Here I looked for the biaxial strain in the (0001) plane that gives Ti3GeC2 (P6_3/mmc) a mean nearest-neighbour distance of 2.2091 Å, allowing a deviation of 0.0010 Å. All runs used PBEsol in GPAW. Since the calculations can only be done at -1.6, -0.8, 0, +0.8 and +1.6 %, the question really comes down to which of these settings gets closest.

The first run, at +1.6 %, gives 2.2164 Å. The current result is too high, and stretching a crystal usually moves its atoms apart. Putting those two together, the next setting to try was 0 %. It gave 2.2019 Å. From the last two runs, a linear estimate gives about +0.79 %. Taking the nearest available setting, +0.8 %, the result is 2.2090 Å. That is close enough to 2.2091 Å, so no further runs were needed.